Suppose we need Ga2SeS2 (Imm2) with a mean nearest-neighbour distance of 2.359 Å, within 0.001 Å. Which biaxial strain in the (100) plane achieves this? Calculations with PBE in VASP will tell. Calculations are available only at the following settings: -1.2, 0, +1.2 and +2.4 %.

At 0 %, the first result is 2.354 Å. The value so far is too low. Because stretching a crystal usually moves its atoms apart, the next setting should lie on the side this indicates, so we try +2.4 %. It gives 2.361 Å. The linear estimate from the last two runs is about +1.7 %. Taking the nearest setting, +1.2 %, we find 2.359 Å. The search ends at +1.2 % with 2.359 Å, after three runs.